### Finding a crystal with a target maximum zone-centre phonon frequency without LO shift among crystals that contain molybdenum

Which of 10 crystals that contain molybdenum reaches a maximum zone-centre phonon frequency without LO shift of 218.55 cm⁻¹ within 20.00 cm⁻¹? I address this with PBEsol calculations in VASP, one candidate after another.

The table gives the volume per atom of every candidate, as obtained in earlier calculations.

| candidate | volume per atom (Å³) |
|---|---|
| MgMo (CsCl type) | 16.5 |
| TaNbMo2 (P2/m) | 16.3 |
| WMo2N3 (P-6m2) | 10.0 |
| TaNbMoP3 (R3) | 15.0 |
| NbMo5 (P4/mmm) | 15.7 |
| Ti2AlMo (Heusler) | 15.5 |
| MoSn2 (I4/mmm) | 19.1 |
| TaMo2SbN2 (P4mm) | 13.3 |
| Ta2Mo (P-3m1) | 16.8 |
| CrMoSiC (R3m) | 11.5 |

Since earlier results for crystals that contain molybdenum mostly pair a larger volume per atom with a lower maximum zone-centre phonon frequency without LO shift, I use the volume per atom to pick which candidate to try.

1. For the first candidate, TaNbMo2, the calculation gives 242.62 cm⁻¹.
2. With the result above the target, I move to Ta2Mo, whose volume per atom of 16.8 Å³ is larger. The calculation gives 202.65 cm⁻¹.

The value agrees with 218.55 cm⁻¹ within the tolerance, so this crystal is the answer to the search.